Screening crystals of space group R3m by mean nearest-neighbour distance

The question: which of 12 crystals of space group R3m has a mean nearest-neighbour distance of 1.6806 Å, within 0.0300 Å? We calculate the mean nearest-neighbour distance with r2SCAN in GPAW 26.7.0, one candidate at a time.

The table below gives the mean atomic mass of each candidate, which is known beforehand.

| candidate | mean atomic mass (u) |
|---|---|
| GaInAs2 | 83.60 |
| ZrPbPI | 114.07 |
| TlGeI3 | 131.54 |
| GaAlSb2 | 85.06 |
| ZrVCN | 42.05 |
| TiTaCN | 63.71 |
| Zn4Te3Se | 90.41 |
| AgPO3 | 37.37 |
| TiVWC2 | 61.33 |
| CuGeAsSe | 72.52 |
| RbBrO3 | 42.67 |
| ZnBiAsSe | 107.06 |

For crystals of space group R3m, earlier results suggest a simple rule: a higher mean atomic mass mostly means a larger mean nearest-neighbour distance. We follow it here.

Starting with CuGeAsSe, we get 2.3682 Å. That is too high, so next we take a crystal with a lower mean atomic mass: AgPO3, whose mean atomic mass is 37.37 u. It gives 1.6895 Å. Close enough to 1.6806 Å. This crystal is the one we were after.